Question: at which biaxial strain in the (11-20) plane does the density of Hg4TeSeS2 (P3m1) reach 7.43 g/cm³, within 0.01 g/cm³? Calculations with PBE in SIESTA answer it. Runs are possible only at -3, -2, -1 and 0 %.

At 0 %, the first result is 7.33 g/cm³. With the value too low, the search turns to -2 %, because stretching a crystal usually lowers its density. The run gives 7.44 g/cm³. The result is close enough to the target of 7.43 g/cm³. The search stops here.